At what biaxial strain in the (111) plane does the in-plane stress of CdS (zinc blende) reach -1.35 GPa, within 0.30 GPa? To be settled by SevenNet-l3i5 calculations in SevenNet. Possible settings for the runs: -3, -1.5, +1.5 and +3 % only.

Starting at +3 % gives 2.50 GPa.

As the value is too high and more stretching needs more tensile stress, the search moves to +1.5 %. This gives 1.26 GPa.

From a linear estimate the target lies at about -1.7 %. The run at -1.5 %, as near as is available, gives -1.30 GPa.

Inside the tolerance, so search finished. Total: three runs.